Searching among crystals of space group R3 for a target minimum direct gap

Using HSE06 in VASP, we calculate the minimum direct gap of 9 crystals of space group R3 one by one until a value of 5.6 eV, within 0.2 eV, is found. All structures used here were relaxed beforehand with r2SCAN. As a guide, the known values of the mean atomic mass are listed below for each candidate.

```
candidate   mean atomic mass (u)
Sc2AlInO6                   32.8
NaTi2BiO6                   42.4
TiCd2SnO6                   48.7
LiTa2AgS6                   66.9
AlCoBi2O6                   60.0
LiTa2AgO6                   57.3
LiTa2AgSe6                  95.1
Sc2GaInO6                   37.0
LaLuYScO6                   54.4
```

Earlier results for crystals of space group R3 show that those with a higher mean atomic mass mostly have a smaller minimum direct gap. This tendency guides the choice among the candidates. For LiTa2AgS6, the first candidate, the minimum direct gap comes out as 1.7 eV. The result lies below the target. Moving to a lower mean atomic mass, we calculate Sc2AlInO6 (mean atomic mass 32.8 u) and find 5.6 eV. This crystal matches the target of 5.6 eV within the tolerance and is the one that was looked for.